Using PBE0@PBE in GPAW 26.7.0, we look for the pressure that gives Na2O (antifluorite) a band gap of 4.579 eV, within 0.030 eV. All crystal structures were first relaxed with a different method, namely PBEsol, and then used in these calculations. Calculations are available only at the following settings: 0, 2.5, 5 and 7.5 GPa.

At 0 GPa, the starting point, the result is 4.184 eV.

A value that is too low at the very edge of the range leaves only one side to search. Of the settings on that side, 5 GPa comes next. It gives 4.584 eV. This lies within the tolerance of the target, so the search ends after two runs.